**Searching among crystals that contain tin for a chosen mean nearest-neighbour distance**

To find which of 11 crystals that contain tin reaches a mean nearest-neighbour distance of 1.97 Å within 0.03 Å, candidates are calculated in turn with r2SCAN+D3(BJ)-ATM in the unnamed code.

For all candidates, the mean atomic mass is known in advance, as shown below.

| candidate | mean atomic mass (u) |
|---|---|
| Si2SnO6 (C2) | 30.1 |
| VSnS4 (P-3m1) | 49.6 |
| AuSn (NiAs type) | 157.8 |
| Cu2ZnSnS4 (I-42m) | 54.9 |
| Ba2TiSnO6 (Fm-3m) | 53.7 |
| InAu2Sn (P-6m2) | 156.9 |
| SnO2 (P3_221) | 50.2 |
| CeSnO4 (P4/nmm) | 53.8 |
| TiSnO4 (I4_1md) | 38.4 |
| SnO2 (fluorite) | 50.2 |
| InAu2Sn (P-3m1) | 156.9 |

The search is guided by a trend seen in earlier results for crystals that contain tin, where a higher mean atomic mass mostly comes with a larger mean nearest-neighbour distance.

We begin with SnO2 (fluorite), for which the calculation gives 2.19 Å.

The value is above the target. The next candidate therefore has a lower mean atomic mass: Si2SnO6, at 30.1 u, gives 1.65 Å.

A straight line through the last two results puts the target at a mean atomic mass of about 42.0 u. Of the crystals left, TiSnO4 comes nearest (38.4 u), and it gives 1.97 Å.

That value is close enough to the target of 1.97 Å, so this crystal is the one sought.